## Finding the biaxial strain in the (11-20) plane at which Zn5CdSeS5 (P3m1) reaches a target mean nearest-neighbour distance

The question is at which biaxial strain in the (11-20) plane the mean nearest-neighbour distance of Zn5CdSeS5 (P3m1) reaches 2.3678 Å, within 0.0020 Å. We answer it with PBE calculations in GPAW 26.7.0. The available runs are at -2, -1, 0, +1 and +2 % only.

Starting from 0 %, we obtain 2.3800 Å.

So far the result is too high. The physics helps here: stretching a crystal usually moves its atoms apart. Following that, we run -1 % and obtain 2.3676 Å. That lands within the tolerance around the target 2.3678 Å, and we stop.